Among 14 crystals of space group Pnma that contain rhodium, a crystal with a volume per atom of 22.7 Å³ within 0.4 Å³ is sought. The volume per atom is calculated for one candidate at a time, with PBE in VASP 6.6.1.

Known values of mean atomic mass for all candidates are given in the following table.

```
candidate   mean atomic mass (u)
HoMnRh                     107.6
PrTl4CoRh                  160.0
La2ZnFeRh2                 100.8
HoIn4CoRh                  112.3
RhGe                        87.8
VRhAs                       76.3
FeRhSi                      62.3
CoRhAs                      78.9
LaFeRhGe4                   84.0
FeRhC                       56.9
TmFeRhPb4                  165.2
RhSi                        65.5
MnRhSi                      62.0
V3RhSi2Ge                   54.9
```

For crystals of space group Pnma that contain rhodium, earlier results indicate that the volume per atom is mostly larger where the mean atomic mass is higher. Candidates are chosen accordingly.

The first candidate is TmFeRhPb4, with a calculated volume per atom of 24.3 Å³. As the last value lies above the target, HoIn4CoRh, with a lower mean atomic mass of 112.3 u, follows. It yields 20.6 Å³. With the result too low, PrTl4CoRh is calculated next, as its mean atomic mass of 160.0 u is higher. The value obtained is 22.7 Å³. This is the crystal that was looked for. The search is concluded after three runs.